The question was which of these 12 crystals of space group P4_2/mnm has a mean nearest-neighbour distance of 2.382 Å, give or take 0.020 Å. I ran the candidates one by one with PBE in VASP 6.6.1.

The mean atomic mass is already known for every candidate. Here it is:

```
candidate  mean atomic mass (u)
SeO2                      36.99
Cs3PtO2                  104.30
ZnF2                      34.46
BeSe                      43.99
Ga3Co                     67.03
Nb2CdSe6                  85.78
Ga3Fe                     66.25
MgF2                      20.77
Li3AgO3                   25.24
CaNb2Se6                  77.75
CoGe3                     69.21
Rb3PtO2                   80.58
```

I chose by mean atomic mass. In earlier results for crystals of space group P4_2/mnm, crystals with a higher mean atomic mass mostly have a larger mean nearest-neighbour distance.

The first candidate was Cs3PtO2. Its mean nearest-neighbour distance came out at 2.491 Å.

The value was too high, so the next candidate needed a lower mean atomic mass. Nb2CdSe6 has 85.78 u. Its result was 2.547 Å.

That didn't follow the rule. The result for Nb2CdSe6 moved away from the target, so more than mean atomic mass matters here. I kept going. Since the value is too high, the search moves to Ga3Co, whose mean atomic mass is lower at 67.03 u. Its result is 2.376 Å.

That matches 2.382 Å within the tolerance. This is the one. It took three runs.